Among 9 crystals that contain sodium, one with a density of 3.016 g/cm³ within 0.080 g/cm³ is sought. Candidates are calculated one after the other with SevenNet-l3i5 using SevenNet 0.13.0. For all candidates, the mean atomic mass is known in advance and is given below.

| candidate | mean atomic mass (u) |
|---|---|
| Na2AlGaO4 (C2/m) | 26 |
| Na3LiS4 (P-6m2) | 26 |
| NaSb (P4/mmm) | 72 |
| NaLaTa2O7 (I-4m2) | 58 |
| Na3Li2F5 (I4/mmm) | 18 |
| NaSb (P2_1/c) | 72 |
| KNaFeF4 (I4mm) | 28 |
| Na4ZnTe2Cl2 (I4/mmm) | 54 |
| NaAlGa (P4/nmm) | 40 |

As earlier results for crystals that contain sodium show, those with a higher mean atomic mass mostly have a higher density as well, and this relationship informs the order in which candidates are examined. As the first candidate, NaSb (P4/mmm) is calculated, yielding a density of 4.546 g/cm³. The result is above the target, which points to a crystal with a lower mean atomic mass. For Na4ZnTe2Cl2, with a mean atomic mass of 54 u, the value obtained is 3.220 g/cm³. Since the result exceeds the target, the next candidate is chosen with a lower mean atomic mass. This is NaAlGa, with a mean atomic mass of 40 u, and its calculation yields 2.979 g/cm³. With a value of 2.979 g/cm³, NaAlGa lies within the tolerance of the target, and three runs suffice.